The maximum atomic spin moment of MnGaCo2 (Heusler) should come to 2.62 μB, within 0.01 μB. The pressure that achieves this is sought with PBE in GPAW. At 0, 4, 8 and 12 GPa a run is possible, and at no other setting.

Run one: 0 GPa, giving 2.65 μB. Already at an end of the range, the first run gave a value that is too high. That leaves settings on one side only. Next is 8 GPa, which gives 2.59 μB.

From the last two runs, a linear estimate gives roughly 4.0 GPa. 4 GPa is the nearest setting on offer, and it yields 2.62 μB. This lies within the tolerance. Done in three runs.

The table gives every run, in order of execution.

| pressure (GPa) | max. spin moment of an atom (μB) |
|---|---|
| 0 | 2.65 |
| 8 | 2.59 |
| 4 | 2.62 |